We look for the biaxial strain in the (001) plane that brings the density of KLaRuO4 (I4mm) to 5.793 g/cm³, allowing a deviation of 0.020 g/cm³. The runs are r2SCAN calculations carried out in the unnamed code. Calculations are available only at 0, +1.5, +3 and +4.5 %, so the answer has to be chosen from among these settings.

At 0 %, the first run gives a value of 6.024 g/cm³.

The result up to now is too high. It is known that stretching a crystal usually lowers its density, so the setting should be changed in that sense, and we therefore try +1.5 %, obtaining 5.899 g/cm³.

Drawing a straight line through the last two results, we expect the target near +2.8 %. We therefore run at +3 %, the closest available setting, and obtain 5.781 g/cm³.

That is close enough to the target, and the search is complete after three runs.